Screening of crystals of four elements for a target longitudinal speed of sound

Among 11 crystals of four elements, which one reaches a longitudinal speed of sound of 8.10 km/s within 0.20 km/s? MACE-MPA-0 calculations in MACE test one candidate at a time.

The table gives the volume per atom of the candidates, known from earlier calculations.

```
candidate     structure  volume per atom (Å³)
Ge2Sn2Pb3C3        P3m1                22.153
Ni2Pt2SiGe3          Pm                14.962
SrNb2PbO6         Fm-3m                13.817
CsMg4As2P        P4/mmm                26.910
Sc2AlGaN4        P4/mmm                10.546
Li4Mg2SiSn         Cmm2                17.635
Cd3Ni2Ag2Sn3         Pm                20.582
Ga3CuP2Se2        P-4m2                21.772
ZrNbCN           P4/mmm                11.764
TiSi2GeO8          Imm2                 9.092
Hf2VIrO8           Cmm2                11.779
```

Among crystals of four elements, a larger volume per atom has mostly gone with a lower longitudinal speed of sound in earlier results, and the search uses this as a guide. The search starts with Cd3Ni2Ag2Sn3, which gives 3.33 km/s. The result is too low. A crystal with a smaller volume per atom follows, TiSi2GeO8 at 9.092 Å³, and gives 9.77 km/s. The last two results, joined by a straight line, call for a volume per atom near 12.072 Å³. Among those left, Hf2VIrO8 (11.779 Å³) is closest. It gives 6.12 km/s. Drawing a straight line through the last two results gives a volume per atom of about 10.321 Å³. Sc2AlGaN4, with 10.546 Å³, lies nearest and yields 8.71 km/s. A straight line through the last two results puts the target at a volume per atom of about 10.836 Å³. Of the crystals left, ZrNbCN comes nearest (11.764 Å³) and gives 8.05 km/s. The result lies within the tolerance, so this crystal is the one sought. The search took five runs.